The aim is to locate the biaxial strain in the (10-10) plane for which GaN (wurtzite) has a mean nearest-neighbour distance of 1.953 Å, accurate to 0.001 Å, and VASP calculations at the PBEsol level serve this purpose. In practice this question can only be addressed at -2, -1, 0, +1 and +2 %, since these are the only settings at which runs are possible.

The search begins at 0 %, where the result is 1.945 Å.

The result so far was too low, and since stretching a crystal usually moves its atoms apart, the next run used +1 %, which gave 1.949 Å.

Drawing a straight line through the last two points suggests roughly +2.0 %, so the run is made at the nearest setting, +2 %, which yields 1.953 Å.

As this result falls within the tolerance around the target of 1.953 Å, the search stopped at this point.

For reference, the table below lists every run discussed so far, arranged in the sequence in which it was performed.

```
strain (%)  mean nearest-neighbour distance (Å)
0                                         1.945
1                                         1.949
2                                         1.953
```